# The change in volume per atom of Zn3GeO4 (Cm) as a function of pressure: locating a target value

This protocol describes a search for the pressure at which the change in volume per atom of Zn3GeO4 (Cm) equals -2.347 % within 0.300 %. All runs use PBE+D3 in CP2K. In this protocol, the allowed settings are fixed to 2, 4, 6 and 8 GPa. Intermediate settings cannot be run.

We start at 4 GPa and obtain -4.649 %. Too low. To learn the direction, we make a second run at 6 GPa, which yields -6.599 %. A straight line through the two latest points gives about 1.6 GPa. We run the nearest available setting, 2 GPa, and get -2.477 %. The result is within the tolerance, which completes the search. In total we made three runs.